Search over share of La replaced by Y for a chosen lattice parameter a of La2O3 (P-3m1)

Using PBEsol in the unnamed code, I searched for the share of La replaced by Y at which La2O3 (P-3m1) has a lattice parameter a of 3.8467 Å, to within 0.0100 Å. The available runs cover 0, 25, 50, 75 and 100 % and nothing in between.

I start at 50 % and get 3.7907 Å. Since the result is too low and one point gives no direction, I add a run at 100 %. It gives 3.6366 Å. Drawing a straight line through the last two results puts the target at about 32 %. At 25 %, the nearest setting I can use, the result is 3.8503 Å. This lies close enough to the target of 3.8467 Å, and I stopped after three runs.